This entry tracks the search for the thickness of a film with (001) faces that brings the mean nearest-neighbour distance of ZnSb2O6 (P4_2/mnm) to 1.9705 Å, within 0.0030 Å, using PBEsol calculations in VASP. Keep in mind that results exist only at 4.7, 9.3, 14 and 18.7 Å.

A first calculation at 9.3 Å comes out at 1.9485 Å. Too low so far. To see which way the value moves, we add a run at 18.7 Å, which gives 1.9772 Å.

The runs at 9.3 Å and 18.7 Å fall on either side of the target, so we pick 14 Å between them. The result is 1.9693 Å. That counts as a match for the target, and the search ends here after three runs.